To find the biaxial strain in the plane normal to [001] at which KF (rock salt) has a band gap of 6.33 eV (within 0.01 eV), I ran a series of PBEsol calculations with the unnamed code. The choice is restricted to -3, -2.5, -2, -1.5, -0.5, 0, +0.5, +1, +1.5, +2, +2.5 and +3 %, since those are the only settings at which runs can be made.

The search begins at −2 %, which gives 6.29 eV. The value is below the target. With only one run there is no way to know which direction helps, so a second calculation at 0 % follows and yields 6.15 eV. From a straight line through the last two runs, the target should be met at around −2.57 %. The closest setting is −2.5 %, and it gives 6.33 eV. The result is within the tolerance, which ends the search after three runs.